Setting the mean nearest-neighbour distance of CoRh (WC type) by varying the thickness of a film with (11-20) faces

Sought: the thickness of a film with (11-20) faces that brings the mean nearest-neighbour distance of CoRh (WC type) to 2.4931 Å, within 0.0030 Å. Each run uses PBE in GPAW. Only the settings 4, 5.3, 6.6 and 8 Å are available for calculation, and no values in between can be run.

The search begins at 6.6 Å, with a result of 2.4841 Å. That lies below the target. To find the direction, a second run is made at 5.3 Å, and it gives 2.4720 Å. The result moved off, so 8 Å is tried on the other side, giving 2.4911 Å. This is within the tolerance. The search is complete after three runs.